Task: find the biaxial strain in the (001) plane at which HfTi3N2 (Pmn2_1) has an in-plane stress of 7.806 GPa (tolerance 0.800 GPa). Calculations are run with PBEsol in VASP. Calculations can be carried out at -2.4, -1.2, +1.2 and +2.4 % and at no other settings.

At -2.4 %, -7.824 GPa is obtained. The value so far is too low. Since more stretching needs more tensile stress, the next setting was taken on the side this indicates: +1.2 %, which gave 4.074 GPa. By a straight line through the two latest results, the target lies at about +2.3 %. The run at +2.4 %, nearest to it, gives 8.077 GPa. This is within the tolerance, and the search ends.